The task is to determine the thickness of a film with (001) faces that brings the band gap of Na3SbSe4 (I-43m) to 1.11 eV within 0.03 eV. All runs use PBE in VASP. Before these calculations, all structures had been relaxed with PBEsol. The accessible settings are limited to 7.4, 11.1, 14.8 and 18.5 Å.

A first calculation at 7.4 Å returns 1.64 eV.

The first run used an end setting of the range and the result was too high. Only settings on one side remain. The next run uses 11.1 Å, which gives 1.28 eV.

Correct direction, insufficient step. Next: 14.8 Å. Result: 1.17 eV.

The step was too small. Going further, to 18.5 Å, gives 1.10 eV.

This satisfies the tolerance, so no further runs are needed. Total: four runs.